The question addressed by these PBE calculations in GPAW is at which share of Pb replaced by Ta the mean nearest-neighbour distance of SiGe4Pb3 (P-43m) equals 2.519 Å, within a tolerance of 0.006 Å. Only the settings 0, 33.3, 66.7 and 100 % were available for the runs.

A first calculation at 33.3 % returns 2.545 Å. The result exceeds the target, and one run is not enough to tell which way to go. At 0 %, the second run yields 2.598 Å.

Since the change was in the wrong direction, the next calculation goes to the other side, to 100 %, and gives 2.483 Å. A linear estimate from the last two results places the target near 69 %, so the next run is at 66.7 %, the closest available setting. It yields 2.522 Å. The value of 2.522 Å at 66.7 % satisfies the target of 2.519 Å, and the search is complete after four runs.